# Tuning the volume per atom of Zn4SiSn3P8 (C2) by biaxial strain in the (001) plane

At what biaxial strain in the (001) plane would the volume per atom of Zn4SiSn3P8 (C2) reach 21.35 Å³, within 0.06 Å³? Calculations with PBEsol in VASP 6.6.1 were used to find out. Only a fixed set of settings was available for the simulations: -1.2, 0, +1.2 and +2.4 %.

The search began at −1.2 %, which gave 21.02 Å³. The value so far was too low. Since stretching a crystal usually gives it more volume, the next run used +1.2 %, which gave 21.74 Å³. A linear estimate from the last two runs put the target near −0.1 %, so the run was made at 0 %, the closest setting available. It gave 21.37 Å³. That was close enough to 21.35 Å³, and the search ended after three runs.